### Controlling the minimum direct gap of AlAs (zinc blende) through the thickness of a film with (110) faces

Which thickness of a film with (110) faces brings the minimum direct gap of AlAs (zinc blende) to 0.50 eV, within 0.05 eV, was established by successive PBEsol calculations with GPAW. Only the settings 6, 10, 14.1 and 18.1 Å can be examined, as the runs are restricted to these values.

The first calculation, at 14.1 Å, gives 1.32 eV. The result lies above the target. To find out which way to go, a further run at 18.1 Å was performed, which gives 1.45 eV. Reversing direction, the calculation at 10 Å gives 1.23 eV. The last step went in the right direction but not far enough, so the next calculation is made further on, at 6 Å. It gives 0.52 eV. That result falls within the tolerance, which brought the search to an end.